### Setting the effective electron mass of WTe2 (single layer) by way of the strain along a shortest lattice vector under uniaxial stress

At which strain along a shortest lattice vector under uniaxial stress does the effective electron mass of WTe2 (single layer) reach 0.311 mₑ, within 0.002 mₑ? Calculations with WC in FLEUR should answer this. The structures come from an earlier relaxation with PBEsol. Keep in mind that runs are restricted to -3, 0, +1.5 and +3 %.

The search begins at 0 %, with a result of 0.316 mₑ. That is too high. One run alone does not tell which way to go, so the next is at +1.5 %. It gives 0.305 mₑ. Between 0 % and +1.5 % there are no other settings, and the target of 0.311 mₑ lies between their results. Neither result is within the tolerance, so no setting fits. The best we have is 0 %, giving 0.316 mₑ. A linear estimate places the target near +0.7 %.